We are looking for a crystal among 8 crystals of three elements whose Fermi velocity is 3.4 ×10⁵ m/s to within 0.2 ×10⁵ m/s. The Fermi velocity is calculated for one candidate after another, using RPBE in Elk. Before these calculations, the structures had been relaxed with another method, LDA. The mean atomic mass is already known for every candidate and is listed in the table below.

```
candidate  structure  mean atomic mass (u)
MnFeCo          P3m1                  56.6
MnFePt          P3m1                 102.0
MnFeNi          P3m1                  56.5
GaSbN2         P-4m2                  54.9
AuPd2Bi      Heusler                 154.7
AuHgPd2      Heusler                 152.6
InAuPd2      Heusler                 131.2
MnFePd          P3m1                  72.4
```

Earlier results for crystals of three elements show that those with a higher mean atomic mass mostly have a higher Fermi velocity. We used this to guide our choice of candidates. Our first choice is MnFeCo, with a calculated Fermi velocity of 3.0 ×10⁵ m/s. The result is below the target. Following the rule of thumb, we turn to a higher mean atomic mass and try MnFePd (72.4 u), which gives 3.3 ×10⁵ m/s. This crystal is therefore the one we set out to find, with 3.4 ×10⁵ m/s as the target, and no further candidates needed checking.